# The thickness of a film with (10-10) faces at which InSb (wurtzite) reaches the wanted electron affinity

The aim was an electron affinity of 4.14 eV for InSb (wurtzite), within 0.02 eV, by adjusting the thickness of a film with (10-10) faces. All runs were PBEsol calculations in VASP. Bear in mind that the only settings available for runs are 4, 8, 11.9 and 15.9 Å.

A first calculation at 4 Å came out at 3.73 eV. The first run used a setting at one end of the range, and its result was too low. That leaves only the settings on one side, so I tried 8 Å next, which gave 3.94 eV. That step went the right way but not far enough, so I went further, to 15.9 Å, which gave 4.13 eV. That falls within the tolerance, so no further runs were needed.